This section finds the pressure at which CdH6C2 (P2_1/c) has a band gap of 3.56 eV, within 0.01 eV. The runs use rVV10 in the unnamed plane-wave code. Runs are available only at 0, 0.5, 1 and 2 GPa.

The first run, at 0 GPa, gives 3.45 eV. The opening run used the extreme setting at one end. Its result was too low. So the search moves inward to 1 GPa. This gives 3.52 eV.

A linear estimate from the last two runs puts the target near 1.57 GPa. The closest available setting is 2 GPa, which gives 3.55 eV. This lies close enough to the target of 3.56 eV. The search stops after three runs.

The following table gives every run in this section, in the order in which it was carried out.

```
pressure (GPa),band gap (eV)
0,3.45
1,3.52
2,3.55
```